The search for a given longitudinal speed of sound among crystals that contain lithium

Calculations with PBE+D3 in SIESTA are used to find, among 10 crystals that contain lithium, a crystal with a longitudinal speed of sound of 3.7 km/s, within 0.1 km/s. The candidates are treated one at a time. Each candidate is listed below together with its mean atomic mass, which is already known.

```
candidate          mean atomic mass (u)
LiBiO3 (R-3c)                     52.78
NaLi3I4 (Pm-3m)                   68.93
LiAuO (I4/mmm)                    73.30
KLi3Br4 (Pm-3m)                   47.44
K3LiBr4 (Pm-3m)                   55.48
Li4AsH (I4_1/a)                   17.28
Li4PH (I4_1/a)                     9.96
LiGaTe2 (I-42d)                   82.97
Li2Ag2TeSe (P4mm)                 72.70
LiInTe2 (I-42d)                   94.24
```

The choice of candidates draws on earlier results for crystals that contain lithium, which indicate that a higher mean atomic mass mostly goes together with a lower longitudinal speed of sound. The search begins with LiAuO, for which the calculation gives 3.5 km/s. This value is too low, so a crystal with a lower mean atomic mass is considered next: NaLi3I4, whose mean atomic mass is 68.93 u. It gives 3.3 km/s. With NaLi3I4, the result diverged from the target in spite of the rule of thumb, which suggests that more than the mean atomic mass is involved. To raise the result, a candidate with a lower mean atomic mass is selected, namely K3LiBr4 (55.48 u). It yields 3.2 km/s. Against the expected tendency, K3LiBr4 takes the value further from the target. Evidently, the mean atomic mass does not determine the outcome on its own. Since the result falls short of the target, the next candidate is chosen with a lower mean atomic mass. This is KLi3Br4, with a mean atomic mass of 47.44 u, and its calculation yields 3.7 km/s. For KLi3Br4, the result of 3.7 km/s meets the target of 3.7 km/s, so the search concludes after four runs.